To find the biaxial strain in the (001) plane at which Sr2HfRuO6 (C2/m) has a volume per atom of 13.417 Å³ (within 0.030 Å³), I did a series of PBE runs with VASP 6.6.1. We can run at -2, -1, 0, +1 and +2 %, but not at anything in between or beyond those.

Starting at 0 %, I obtained 13.142 Å³.

Because stretching a crystal usually gives it more volume, a value that is too low tells you which side of the range to search. I therefore went to +2 % and got 13.433 Å³.

That falls within the tolerance, so no further runs were needed.

Interpolating between the runs, exactly 13.417 Å³ would be reached at about +1.89 %.